**Finding the strain along [11-20] under uniaxial stress that gives Hg6TeSeS4 (P3m1) a chosen mean nearest-neighbour distance**

Here is our question. At which strain along [11-20] under uniaxial stress does the mean nearest-neighbour distance of Hg6TeSeS4 (P3m1) reach 2.5977 Å, within 0.0004 Å? We answer it with r2SCAN calculations in VASP 6.6.1. Keep in mind that only a few settings are available. They are -3, -2, -1 and 0 %.

We begin at -3 %. The first run gives 2.5919 Å. The current value is too low. Here the physics helps, since stretching a crystal usually moves its atoms apart. The next setting is therefore -1 %. It gives 2.5977 Å. This result is within the tolerance. No more runs are needed.